In this example, runs with PET-OMat-S in UPET are made at different settings of share of Si replaced by Sn until the density of La2AuPt3Si4 (Amm2) lies within 0.03 g/cm³ of 10.11 g/cm³. Runs can be carried out at 0, 25, 50, 75 and 100 %, and at no other setting.

At 25 %, the starting point, the result is 10.25 g/cm³. This is too high. One run does not show which direction to take, so a second run is made at 75 %, giving 10.51 g/cm³.

The value moved away from the target, so the direction is reversed. At 0 % the result is 10.09 g/cm³. The result lies within the tolerance of the target value, and the search stops after three runs.

In order of execution, the runs described above are as follows.

```
share replaced (%)  density (g/cm³)
25                            10.25
75                            10.51
0                             10.09
```